Calculations with PBEsol (VASP) are used to find the biaxial strain in the (001) plane that brings the density of Cs2ScTlCl6 (Fm-3m) to 3.647 g/cm³, within 0.007 g/cm³. Calculations are available only at the following settings: -0.8, 0, +0.8 and +1.6 %.

An initial run at 0 % gives 3.700 g/cm³. The current value is too high. Since stretching a crystal usually lowers its density, the next run uses +0.8 % and gives 3.651 g/cm³. The target of 3.647 g/cm³ is thus reached within tolerance after two runs.